It was to be determined at which strain along [010] under uniaxial stress the minimum direct gap of LaHfNO2 (I2_12_12_1) comes to 2.57 eV within 0.01 eV. Calculations were performed with the unnamed plane-wave code at the PBEsol level. The accessible settings are restricted to -2, -1, 0, +1 and +2 %, and no runs are possible at any other value.

Initially, 0 % was used, and 2.60 eV was obtained. With the value above the target and only one run available, a second point was required. At +2 %, 2.64 eV was obtained. The previous change increased the deviation from the target. The direction was therefore reversed, and a run at -1 % gave 2.57 eV. The target of 2.57 eV is thus met within the tolerance, and the search is ended after three runs.